At what share of Mg replaced by Zn does the mean nearest-neighbour distance of Mg2Si (antifluorite) reach 2.7520 Å, within 0.0100 Å? Calculations with PET-OMat-S in UPET are used to answer this. Only the settings 0, 25, 50, 87.5 and 100 % may be used for the runs.

The search begins at 25 %, which gives 2.7094 Å. This is too low, and a single run cannot show which way to move, so a second run is made at 87.5 %. It gives 2.5647 Å. Drawing a straight line through the two latest results gives roughly 7 %. The run is made at 0 %, the nearest available, and returns 2.7567 Å. That result lies within the tolerance, and the search is complete.